In this example we have 10 crystals of space group Pmmm and want to find one whose maximum zone-centre phonon frequency without LO shift is 253 cm⁻¹, within 2 cm⁻¹. The maximum zone-centre phonon frequency without LO shift is calculated for one candidate at a time, using PET-OMat-S in UPET 0.3.1. Earlier calculations have already provided the mean nearest-neighbour distance for every candidate, as shown in the table below.

```
candidate    mean nearest-neighbour distance (Å)
Fe3Ni4Hg                                    2.50
Y3Sc4InN8                                   2.34
Co3Ag                                       2.43
Fe2Ni3Au3                                   2.63
InCuAgPt                                    2.81
MnFe2Ni4Pd                                  2.50
TiTaCoRu                                    2.66
Fe3CoNi5Pt3                                 2.53
CoCuPdPt                                    2.63
MnFe2Ni5Pd4                                 2.57
```

Earlier results for crystals of space group Pmmm show that those with a larger mean nearest-neighbour distance mostly have a lower maximum zone-centre phonon frequency without LO shift, and we can use this to guide our choice.

For Fe3CoNi5Pt3, the first candidate, the result is 272 cm⁻¹.

To bring the value down toward the target, we pick a crystal with a larger mean nearest-neighbour distance, namely MnFe2Ni5Pd4 with 2.57 Å. It yields 251 cm⁻¹.

That is close enough to 253 cm⁻¹, which makes this crystal the one we wanted. We needed two runs to find it.